This memo records a search for the strain along [0001] under uniaxial stress at which ScInN2 (R-3m) has a density of 6.477 g/cm³, within 0.008 g/cm³, using optB88-vdW in SIESTA 5.4.2. The set of permitted settings is -4.5, -3, -1.5 and 0 %. Runs outside this set are not possible.

Starting at 0 %, the calculation gives 6.307 g/cm³. Status: too low. Because stretching a crystal usually lowers its density, the search moves to −1.5 %, which yields 6.365 g/cm³. The last two runs, joined by a straight line, give an estimate of about −4.4 %. The next run is at −4.5 %, the nearest setting available, and gives 6.476 g/cm³. This is within tolerance of the target, and the search ends.